The task is to find a crystal with an effective electron mass of 0.06 mₑ among 10 crystals of two elements. A result within 0.01 mₑ counts. We run PBEsol in GPAW, one candidate at a time.

From earlier calculations, we have the following values of minimum direct gap.

```
candidate         minimum direct gap (eV)
TlCl (rock salt)                     2.01
ZnO (wurtzite)                       0.69
CaS (rock salt)                      3.04
CdSe (wurtzite)                      0.54
GeO2 (Fd-3m)                         2.42
Ag2Se (Pn-3m)                        1.42
SrF2 (Pnma)                          7.15
Hf3N4 (Fd-3m)                        0.94
BN (zinc blende)                     8.80
GeO2 (I-42d)                         3.91
```

Among crystals of two elements, a larger minimum direct gap mostly goes with a larger effective electron mass. This guides our choice.

We begin with Hf3N4. Its calculated effective electron mass is 0.24 mₑ. Too high, so the next pick has a smaller minimum direct gap. That is CdSe, at 0.54 eV, and it comes out at 0.05 mₑ. That is our crystal. In total we made two runs.